The search covered 14 films that contain zinc, and the aim was an ionisation energy of 6.4 eV, within 0.1 eV. The ionisation energy was obtained for each candidate in turn with HSE06@PBE in GPAW. Before these calculations, the structures had been relaxed with a different method, PBE.

Previous calculations supplied the band gap of all candidates, which are set out in the following table.

\begin{tabular}{lrrr}
\hline
candidate & crystal structure & film & band gap (eV) \\
\hline
Zn2SeS(010) & Pmc2\_1 & 13.7 Å & 2.6 \\
ZnIn2Se4(101) & I-42m & 10.5 Å & 1.8 \\
Mg2ZnO3(100) & C2/m & 12.8 Å & 4.1 \\
K4ZnP2(11-20) & R-3m & 5.7 Å & 1.1 \\
ZnTe(110) & zinc blende & 13.1 Å & 2.3 \\
BaZnPF(100) & P4/nmm & 6.3 Å & 1.5 \\
MgZnCdO3(11-20) & P3m1 & 5.0 Å & 2.9 \\
Zn2CdSeS2(100) & Imm2 & 4.0 Å & 3.3 \\
ZnO(110) & – & 10 Å, Zn at the surface & 2.7 \\
InGaZnO4(11-20) & R3m & 5.0 Å & 2.6 \\
ZnCdTe2(11-20) & P3m1 & 6.8 Å & 2.6 \\
CaZn2As2(10-11) & P-3m1 & 6.4 Å & 1.6 \\
ZnCdHgTe3(010) & Cm & 4.6 Å & 2.4 \\
ZnSiN2(11-20) & P3m1 & 10.7 Å & 2.4 \\
\hline
\end{tabular}

For films that contain zinc, earlier work had found that the ionisation energy tended to be higher when the band gap was larger. This served as a guide in choosing candidates.

The first candidate was Mg2ZnO3(100), whose ionisation energy came out at 6.6 eV.

The result exceeded the target, and a candidate with a smaller band gap was chosen, Zn2CdSeS2(100) at 3.3 eV. This gave 6.6 eV.

The value lay above the target. The next candidate therefore had a smaller band gap: MgZnCdO3(11-20), with 2.9 eV, which gave 6.9 eV.

For MgZnCdO3(11-20), the value moved away from the target rather than toward it. This showed that the band gap did not decide everything, and the search was continued. Since the result was too high, the search moved to Zn2SeS(010), a crystal with a smaller band gap of 2.6 eV. Its value was 6.4 eV.

It was thus the crystal that had been looked for, with a result matching the target of 6.4 eV.